Selecting among crystals of four elements by mean nearest-neighbour distance

This section searches 13 crystals of four elements for a mean nearest-neighbour distance of 2.40 Å, with a tolerance of 0.03 Å. The calculations use PBE in CP2K 2026.2 and proceed candidate by candidate. We know the mean atomic mass of all candidates beforehand. It is given in the table.

```
candidate            mean atomic mass (u)
SiGeSn2O8 (C2)                         39
AlInTeC (R3m)                          70
HfTiNb2C4 (C2/m)                       58
TiAlCoAg (P4mm)                        60
VMo2Si5Ge (I4mm)                       51
NaSbSeS (R3m)                          64
Cs2Cd3SeN2 (P6/mmm)                    89
YZnTlC2 (P-4m2)                        77
V2ZnCdO7 (C2)                          36
LuSc2AlO6 (R3)                         39
PtRuSiGe (Pmc2_1)                      99
VBi2SbO8 (P-1)                         60
HfZn2GeO6 (R3)                         48
```

Among crystals of four elements, a higher mean atomic mass has mostly gone with a larger mean nearest-neighbour distance in earlier results. The search uses this to choose among the candidates. The search starts with HfZn2GeO6. The result is 1.96 Å. The value lies below the target. A higher mean atomic mass is called for, and AlInTeC, at 70 u, gives 2.33 Å. A straight line through the last two results puts the target at a mean atomic mass of about 74 u. Among the remaining candidates, YZnTlC2 comes nearest with 77 u, and it gives 2.42 Å. This lies within the tolerance. This crystal is the one that was sought.